# Search for the biaxial strain in the (0001) plane that yields a target strain normal to the plane in VSn2S6 (P-3m1)

The biaxial strain in the (0001) plane at which the strain normal to the plane of VSn2S6 (P-3m1) reaches −2.0 %, within 0.2 %, is determined from PBE+D3(BJ) calculations performed with the unnamed plane-wave code. The accessible settings were limited to -2, -1, +1 and +2 %, and no intermediate values were considered.

The first run, at +1 %, gives −1.0 %. Because a crystal that is stretched in a plane usually gets thinner across it and the current value was too high, +2 % was chosen for the next run, giving −2.1 %. With this value, the target of −2.0 % is reached within the tolerance after two runs, and the search was stopped.